**What strain along [100] under uniaxial stress gives GeSn (Pmma) the volume per atom we want?**

The question here is which strain along [100] under uniaxial stress brings the volume per atom of GeSn (Pmma) to 28.477 Å³, within 0.020 Å³. We answer it with PBEsol calculations in GPAW. Results can be obtained for -1.6, -0.8, 0, +0.8 and +1.6 % and nothing in between.

A first calculation at +1.6 % yields 28.787 Å³. With the current value too high, we can use a simple physical fact. Stretching a crystal usually gives it more volume. Following this, the search moves to +0.8 % and obtains 28.677 Å³. The linear estimate from the last two runs is about −0.65 %. The nearest setting to that is −0.8 %, and the run there gives 28.469 Å³. The run at −0.8 %, with 28.469 Å³, meets the target, and the search ends after three runs.